At which pressure does the minimum direct gap of Ca3SbN (Pm-3m) reach 0.20 eV, within 0.01 eV? We answer this with PBEsol calculations in Quantum ESPRESSO. Only the settings 0, 1.5, 3 and 4.5 GPa are available for runs.

At 0 GPa, the first calculation yields 0.33 eV. The first result, taken at an end of the range, was too high. This leaves only one direction open. Running with 3 GPa gives 0.24 eV. Fitting a straight line to the last two results puts the target near 4.3 GPa. The run at 4.5 GPa, the nearest setting, gives 0.20 eV. The result lies within the tolerance, and the target of 0.20 eV is met after three runs.